## Finding the strain along [001] under uniaxial stress that gives HfSi5N8 (I-4) a target band gap

This page tracks a search for the strain along [001] under uniaxial stress that brings the band gap of HfSi5N8 (I-4) to 3.379 eV within 0.002 eV, with each run done in Quantum ESPRESSO 7.5 at the PBEsol level. Only the settings -1.6, -0.8, 0, +0.8 and +1.6 % are available for runs, so the search is limited to these.

The first run, at −1.6 %, gives 3.383 eV.

Since the extreme setting we began with gave a value that was too high, the search could only proceed in one direction. Running −0.8 % next gave 3.379 eV. This lies within the tolerance of the target, so the search ends here, after two runs.